Selecting by electron affinity among films that contain phosphorus

The task is to identify, from 11 films that contain phosphorus, a crystal whose electron affinity equals 3.8 eV within 0.1 eV. I proceed candidate by candidate, calculating the electron affinity with WC in SIESTA 5.4.2. The atomic positions and cell shapes are those obtained by an earlier relaxation with r2SCAN. The following table summarises the band gap of each candidate, taken from calculations carried out earlier.

<table>
<tr><th>candidate</th><th>crystal structure</th><th>film</th><th>band gap (eV)</th></tr>
<tr><td>ZnIn4P4S(11-20)</td><td>R3m</td><td>4.1 Å</td><td>1.82</td></tr>
<tr><td>In3SbAsP(010)</td><td>Cm</td><td>6.6 Å</td><td>0.46</td></tr>
<tr><td>K4HgP2(11-20)</td><td>R-3m</td><td>8.4 Å</td><td>0.42</td></tr>
<tr><td>In5As4P(11-20)</td><td>R3m</td><td>4.3 Å</td><td>1.71</td></tr>
<tr><td>In3As2P(100)</td><td>Imm2</td><td>4.3 Å</td><td>1.74</td></tr>
<tr><td>Ga5As3P2(100)</td><td>Imm2</td><td>5.9 Å</td><td>0.33</td></tr>
<tr><td>ZnSnAsP(010)</td><td>Cc</td><td>4.1 Å</td><td>1.05</td></tr>
<tr><td>In2AsP(11-20)</td><td>R3m</td><td>8.5 Å</td><td>1.18</td></tr>
<tr><td>In5Sb2AsP2(11-20)</td><td>R3m</td><td>4.4 Å</td><td>1.56</td></tr>
<tr><td>Al3GaIn2As3P3(010)</td><td>Cm</td><td>12.1 Å</td><td>1.15</td></tr>
<tr><td>Al3AsPN(11-20)</td><td>P3m1</td><td>5.5 Å</td><td>0.61</td></tr>
</table>

To choose among the candidates, I rely on a trend seen in earlier results for films that contain phosphorus: where the band gap is larger, the electron affinity is mostly smaller.

A first calculation, for ZnIn4P4S(11-20), gives 3.6 eV. As the value is too low, I went on to In5As4P(11-20), whose band gap of 1.71 eV is smaller. The calculation gives 3.5 eV. The result for In5As4P(11-20) does not follow the rule of thumb and lies further from the target. The band gap is therefore not the only factor, and I continue. As the value is too low, I went on to In5Sb2AsP2(11-20), whose band gap of 1.56 eV is smaller. The calculation gives 3.5 eV. The result is below the target. Moving to a smaller band gap, I took In2AsP(11-20), at 1.18 eV, which gives 3.8 eV. I stop here, since this crystal meets the target of 3.8 eV.